Determination of the biaxial strain in the (0001) plane that sets the mean nearest-neighbour distance of NbW3Se6S2 (P3m1)

For NbW3Se6S2 (P3m1), the biaxial strain in the (0001) plane is varied until the mean nearest-neighbour distance equals 2.5308 Å within 0.0020 Å. Each run uses rev-vdW-DF2 in VASP. The available settings are restricted to 0, +1.2, +2.4 and +3.6 %.

At +2.4 %, the first calculation yields 2.5353 Å. So far the result is too high. It is known that stretching a crystal usually moves its atoms apart. The next setting is therefore 0 %, and it yields 2.5188 Å. A straight line through the two latest results gives about +1.7 %. The nearest setting that can be used is +1.2 %. It gives 2.5267 Å. Neither +1.2 % nor +2.4 % reaches the tolerance, although the target of 2.5308 Å lies between their results and the two settings are neighbours. The search therefore ends without a match. Closest: +1.2 %, with 2.5267 Å. By linear interpolation, the target would be reached at about +1.8 %.